## Finding the pressure that gives MgCdTe2 (P3m1) the wanted minimum direct gap

To find the pressure that brings the minimum direct gap of MgCdTe2 (P3m1) to 2.11 eV, within a tolerance of 0.03 eV, a sequence of HSE06@PBE calculations was run with GPAW. All crystals were first relaxed at the PBEsol level, and these structures were then used throughout. Because runs can be performed only at 0, 2, 4 and 8 GPa, the discussion that follows is confined to these settings.

Starting at 4 GPa, one obtains 2.42 eV. This value is too high, and since a single run cannot show which direction to take, a second run is made at 0 GPa, giving 2.11 eV. With 2.11 eV at 0 GPa, the target of 2.11 eV is met after two runs.